Finding a crystal with a given minimum direct gap among crystals of four elements

We want a crystal with a minimum direct gap of 0.48 eV, to within 0.10 eV, from a list of 13 crystals of four elements. The calculations, with PBE in VASP 6.6.1, go one candidate at a time.

For each of the candidates, the mean nearest-neighbour distance is known from previous calculations:

```
candidate            mean nearest-neighbour distance (Å)
RbNaBi2O4 (C2)                                    2.2311
WMo2TeO12 (I4mm)                                  1.8637
Zr2HfSiO8 (I-4m2)                                 1.8502
Ba3Ti2SnO9 (P4/mmm)                               2.1862
GePbTeS (Pmmn)                                    2.9137
BaSrZr2O6 (Cmcm)                                  2.2367
Na2TaNbO6 (P4mm)                                  2.0684
Zr2HfTi2O10 (R-3m)                                2.1201
Ca6SbPCl6 (P4/mmm)                                2.8663
Bi4PIO4 (C2/m)                                    2.4319
Sr2NbSbO6 (Pmm2)                                  2.0740
Mg2CdHgSe4 (Pmm2)                                 2.6229
Zr3Hf3N4O6 (Cm)                                   2.0871
```

In earlier results for crystals of four elements, the mean nearest-neighbour distance and the minimum direct gap have mostly moved in opposite directions, so that a larger mean nearest-neighbour distance meant a smaller minimum direct gap. The search follows this trend.

1. First in line is Zr3Hf3N4O6, with a result of 3.00 eV.
2. To bring the value down toward the target, we take Ca6SbPCl6, with a larger mean nearest-neighbour distance of 2.8663 Å. Its result is 1.76 eV.
3. The last result lies above the target, which calls for a larger mean nearest-neighbour distance. The candidate GePbTeS, at 2.9137 Å, yields 0.49 eV.

That result lies within the tolerance, which makes this crystal the one being sought. The search ends after three runs.